At which biaxial strain in the (001) plane does the mean nearest-neighbour distance of In3AsP2 (Cm) come to 2.5867 Å, within 0.0010 Å? This is determined here by calculations with GFN1-xTB, carried out in tblite 0.8.0. Runs can be performed at -3, -2, -1 and 0 %, and at no settings in between.

The search begins at -3 %, with a result of 2.5589 Å.
At this point the result is too low. It is known that stretching a crystal usually moves its atoms apart. This points the search toward -1 %, where the value is 2.5784 Å.
From the last two runs, a linear estimate puts the target at about -0.1 %. The closest setting available is 0 %, and there the result is 2.5873 Å.
Since this falls within the tolerance, the search is finished.